**Locating a required density among crystals of space group Pm that contain cobalt**

Calculations with SevenNet-0 in SevenNet 0.13.0 are used to find which of 10 crystals of space group Pm that contain cobalt has a density of 6.028 g/cm³ to within 0.100 g/cm³, treating one candidate at a time. The table below gives the known mean atomic mass of every candidate.

```
candidate      mean atomic mass (u)
Fe6Co2Ni3Pt                   68.67
CoPtIr2Si4                    93.85
Co3PtSiGe                     78.77
Co3NiSiGe                     56.03
CoNiPd2Si2Ge2                 66.49
Co5Ni3Si3Ge5                  57.38
CoPt2RuSi4                    82.81
TiNb2Al5Co4                   50.36
Co3IrSi3Ge                    65.74
Co3PdSiGe                     63.99
```

Among crystals of space group Pm that contain cobalt, earlier results indicate that a higher mean atomic mass mostly goes with a higher density. The search uses this as a guide.

1. For CoNiPd2Si2Ge2, the first candidate, the result is 7.819 g/cm³.
2. Since the value exceeds the target, the next candidate should have a lower mean atomic mass. The calculation for TiNb2Al5Co4, whose mean atomic mass is 50.36 u, gives 5.990 g/cm³.

This satisfies the tolerance, so the crystal is the one sought. The search required two runs in total.